A target volume per atom among crystals that contain sodium

This search covers 14 crystals that contain sodium. The target is a volume per atom of 18.300 Å³, within 0.800 Å³. PBEsol calculations in GPAW 26.7.0 are run for one candidate at a time.

Each candidate's mean atomic mass is already known. The table below shows these values.

| candidate | mean atomic mass (u) |
|---|---|
| Na4BrCl3 (Pm-3m) | 34.78 |
| KNaBeF4 (P6_3) | 21.01 |
| K2NaInF6 (Fm-3m) | 33.00 |
| NaScInHg (P4/nmm) | 95.84 |
| NaLiFe2P2 (P4mm) | 33.93 |
| CsRbNaYCl6 (F-43m) | 54.30 |
| CsNaMnH6 (F-43m) | 24.10 |
| Na2LiTe3 (Cmcm) | 72.62 |
| NaSc2AgTe2Se2 (P4/mmm) | 79.24 |
| Na3P (Fm-3m) | 24.99 |
| K5NaSb2 (P3m1) | 57.75 |
| NaInO (P4/mmm) | 51.27 |
| KNaHgTe2 (P-4m2) | 103.58 |
| Na2Cd3Se2S2 (Cmm2) | 67.25 |

Earlier results indicate a rule for crystals that contain sodium. Those with a higher mean atomic mass mostly show a larger volume per atom. The search relies on this rule.

The search begins with K5NaSb2, which gives a volume per atom of 39.684 Å³. The result exceeds the target. So we choose KNaBeF4, whose mean atomic mass is lower at 21.01 u. Its result is 15.364 Å³. From a linear estimate through the last two points, the target lies at a mean atomic mass of about 25.45 u. Na3P, at 24.99 u, comes closest and returns 20.773 Å³. The value is above the target. The next candidate needs a lower mean atomic mass. CsNaMnH6 has 24.10 u and gives 15.680 Å³. After four runs, the screening stops without a suitable crystal. The wanted mean atomic mass should lie between 24.10 u and 24.99 u, given the results and the rule that guided the search. No candidate left to try falls inside this window. The nearest value came from Na3P, with 20.773 Å³.